At what pressure does the heat capacity at 300 K of TiAlCu2 (Heusler) come to 23.10 J/(K·mol of atoms), within 0.05 J/(K·mol of atoms)? Calculations with PET-OMAD-S in UPET answer this. The computed data cover only the settings 0, 4, 8 and 16 GPa.

The first run, at 0 GPa, gives 23.60 J/(K·mol of atoms).

With the first run at the end of the range already too high, the remaining candidates lie on one side. Of these, 8 GPa comes next and gives 23.10 J/(K·mol of atoms). The target of 23.10 J/(K·mol of atoms) is thus met within the tolerance.